**Finding the biaxial strain in the (001) plane that gives LiInTe2 (I-42d) a chosen volume per atom**

We want to find the biaxial strain in the (001) plane at which LiInTe2 (I-42d) has a volume per atom of 34.539 Å³, give or take 0.060 Å³. To do so, we run calculations with PBE in VASP. The calculations can only be carried out at a fixed set of settings, namely 0, +1.5, +3 and +4.5 %.

At +4.5 %, the starting point, the result is 35.246 Å³. It is known that stretching a crystal usually gives it more volume. Because the result obtained so far is too high, the next run uses +1.5 %, and it yields 34.511 Å³. This result is within the tolerance, which brings the search to an end.